Finding the biaxial strain in the (0001) plane that gives GeBiSb3Te7 (P3m1) a target minimum direct gap

The question addressed here is what biaxial strain in the (0001) plane gives GeBiSb3Te7 (P3m1) a minimum direct gap of 0.33 eV, to within 0.01 eV. Each step is a calculation with GLLB-SC, carried out in GPAW 26.7.0. Geometry relaxation was done separately with rev-vdW-DF2, and the resulting structures were used as they stood. The available settings are limited to 0, +1, +2 and +3 %.

The first run, at 0 %, gives 0.44 eV. The first run used a setting at one end of the available range, and its value was too high. Only settings on one side therefore remain, and the next is +1 %, which gives 0.38 eV.

From a linear estimate the target should lie at roughly +1.8 %. The run is made at +2 %, the closest available setting, and returns 0.33 eV. This meets the target within the tolerance, and the search finished after three runs.